Matching a required band gap within crystals that contain zinc

The band gap is to be calculated, candidate by candidate, for 13 crystals that contain zinc until one matches 1.7 eV within 0.1 eV. All runs use LDA in ABINIT. Before the calculations, each crystal structure was relaxed with PBEsol. The mean atomic mass of each candidate is already known and listed below.

```
candidate             mean atomic mass (u)
ZnCuP (half-Heusler)                 53.30
ZnTe (wurtzite)                      96.49
Zn2SeS (P3m1)                        60.45
ZnNiPt2 (P4/mmm)                    128.56
Hf2ZnPd (Heusler)                   132.19
Zn3Se2S (P3m1)                       64.36
Sc2ZnPd (Heusler)                    65.43
MgZn2O3 (Cmc2_1)                     33.84
Ca2ZnCl2O2 (I4/mmm)                  35.49
Mg2ZnO3 (P-3m1)                      27.00
ZnGa2Se4 (I-4)                       74.39
NaZnP (half-Heusler)                 39.78
ZnCdF4 (Cmmm)                        42.30
```

Prior data on crystals that contain zinc link a higher mean atomic mass with a smaller band gap in most cases. This relation directs the search.

1. We start with NaZnP, which gives 0.5 eV.
2. To raise the result, the search moves to a lower mean atomic mass with Mg2ZnO3 (27.00 u), which gives 3.1 eV.
3. The last two results, joined by a straight line, point to a mean atomic mass of roughly 33.88 u. MgZn2O3, with 33.84 u, is nearest among those left and returns 1.7 eV.

With the target of 1.7 eV met, this crystal is the one sought, found after three runs.